The goal is to find the biaxial strain in the (110) plane at which the strain normal to the plane of Ti (fcc) comes to −1.316 %, give or take 0.300 %. The tool for this is PET-OMat-S, run in UPET 0.3.1. The calculations could be run only at -3, -1.5, +1.5 and +3 %.

We start at −1.5 %. The result is 1.430 %. The value stands too high at this point. Because a crystal that is stretched in a plane usually gets thinner across it, the right move is clear. The search goes to +3 %. There it finds −2.516 %.

The last two runs define a straight line. It hits the target at roughly +1.6 %. At +1.5 %, the nearest setting, the value is −1.137 %. That counts as a match for −1.316 %. The search stops after three runs.